### Which biaxial strain in the (010) plane gives TiWAs2 (Imm2) the in-plane stress I wanted

To find the biaxial strain in the (010) plane that brings the in-plane stress of TiWAs2 (Imm2) to 1.75 GPa (within 0.30 GPa), I ran a series of PBEsol calculations in Quantum ESPRESSO. The only settings I can do runs at are -1, -0.5, +0.5 and +1 %.

First I tried -1 %. That gives -2.40 GPa.

At this point the value is too low. Since more stretching needs more tensile stress, I moved to +0.5 %, which gave 1.09 GPa.

Fitting a straight line to the last two points puts the target near +0.78 %, so I ran the closest available setting, +1 %, and got 2.43 GPa.

Between the neighbouring settings +0.5 % and +1 %, the result crosses 1.75 GPa, yet both miss the tolerance. The best I have is +0.5 %, at 1.09 GPa. If you draw a straight line between the two, it reaches 1.75 GPa at about +0.75 %.